The aim was to find which of 12 crystals of space group Pmm2 that contain oxygen had a band gap of 0.670 eV, within 0.100 eV. The band gap was calculated with PBE in VASP 6.6.1 for one candidate at a time. The table below gives the formation energy of every candidate, as known from previous calculations.

| candidate | formation energy (eV/atom) |
|---|---|
| ZrTiSi2O8 | -2.8983 |
| NaLaZr2O6 | -3.1843 |
| LiTi2BiO6 | -2.4839 |
| LiInTeO | -0.9479 |
| Zr2SO3 | -2.8250 |
| BaSrZr2O6 | -3.2852 |
| Zr2SnPbO6 | -2.4744 |
| Zr2HfMoO8 | -2.9753 |
| TiRuPb2O6 | -1.6353 |
| Sr2ZrRuO6 | -2.5176 |
| KScTi2O6 | -2.9765 |
| LaNbPb2O6 | -2.2354 |

Earlier work on crystals of space group Pmm2 that contain oxygen had shown a general tendency for a higher formation energy to accompany a smaller band gap, and the search followed this tendency. The first candidate was LiTi2BiO6, whose band gap came out as 2.656 eV. To lower the result, a candidate with a higher formation energy was selected, namely TiRuPb2O6 (-1.6353 eV/atom). It gave 0.000 eV. The value lay below the target, so the search moved to a lower formation energy. For LaNbPb2O6, with -2.2354 eV/atom, the calculation gave 1.981 eV. After three runs, the search was closed without a result. The rule that guided it, applied to the values already obtained, called for a formation energy between -2.2354 eV/atom and -1.6353 eV/atom. No candidate that remained untried fell within these bounds, and the nearest value found was 0.000 eV, for TiRuPb2O6.